Finding a crystal with a given change in volume per atom among point defects in crystals that contain tellurium

Which of 10 point defects in crystals that contain tellurium has a change in volume per atom of -2.3 %, within 0.3 %? We calculated the change in volume per atom one candidate at a time with LDA in Quantum ESPRESSO. Earlier calculations provide the distance to the site's neighbours for the candidates, as summarised in the table.

| candidate | crystal structure | defect | mean distance to neighbours (Å) |
|---|---|---|---|
| Mo4Te5Se3 | Pm | 20% P | 2.3921 |
| Ga4Te3Se | P3m1 | 25% Cd | 2.7114 |
| CdHg2Te3 | C222 | In-doped, cell of 24 atoms | 2.8270 |
| ZnCd5Te6 | P3m1 | 20% Sb | 3.0516 |
| PtTe2 | CdI2 type | 16.7% Sb | 2.6638 |
| Hg4TeSe2S | Amm2 | 6.25% Cu | 2.4058 |
| Na6MnTe4 | P6_3mc | 12.5% Sb | 2.5546 |
| MoTe2 | P6_3/mmc | 25% In | 3.0623 |
| MoTeSe | P-6m2 | 12.5% As | 2.5292 |
| Ga3InTe4 | P3m1 | 25% P | 2.3669 |

Earlier results for point defects in crystals that contain tellurium show that those with a larger distance to the site's neighbours mostly have a larger change in volume per atom, which guides the choice among these candidates. The search began with PtTe2 with 16.7% Sb, with a result of -0.9 %. This is too high, so we turned to a crystal with a smaller distance to the site's neighbours: Na6MnTe4 with 12.5% Sb, whose distance to the site's neighbours is 2.5546 Å, gives -1.4 %. The result exceeds the target, so the next choice was MoTeSe with 12.5% As, with its smaller distance to the site's neighbours of 2.5292 Å. It gives -1.3 %. The result for MoTeSe with 12.5% As moved away from the target, against the rule of thumb, so the distance to the site's neighbours is clearly not all that counts. We continued the search nonetheless. Since the result is too high, we chose Hg4TeSe2S with 6.25% Cu, whose distance to the site's neighbours is smaller at 2.4058 Å, and obtained -2.5 %. The result falls within the tolerance, so this is the crystal the search was looking for.